Determination of the biaxial strain in the (0001) plane at which Al (hcp) attains a specified volume per atom

This record addresses the following question: at which biaxial strain in the (0001) plane does the volume per atom of Al (hcp) reach 16.68 Å³, within 0.02 Å³? The answer is determined by calculations with PBE in CP2K 2026.2. The search is restricted to the computed settings, namely -1, -0.5, 0, +0.5 and +1 %.

Starting at 0 %, the value obtained is 16.58 Å³. As stretching a crystal usually gives it more volume, and the value obtained so far was too low, the search continued with +0.5 %. The result was 16.68 Å³. The search therefore ends, having required two runs in total.